The mean nearest-neighbour distance of Ni2Cu3 (R-3m) as the strain along [0001] under uniaxial stress is varied

Our question concerns Ni2Cu3 (R-3m): what strain along [0001] under uniaxial stress brings its mean nearest-neighbour distance to 2.516 Å, give or take 0.001 Å? To find out, we run MACE-MPA-0 calculations in MACE 0.3.16. Keep in mind that runs are available only at 0, +1, +2 and +3 %, so the answer has to be one of these values.

Our first run is at +3 %, and it comes out at 2.512 Å. Run one took an extreme setting and fell short. Settings on one side are all that is left. Trying +1 % gives 2.521 Å.

A linear estimate from the last two runs puts the target at roughly +2.1 %. The nearest setting available is +2 %, which gives 2.516 Å. That is close enough to the target of 2.516 Å, and the search stops after three runs.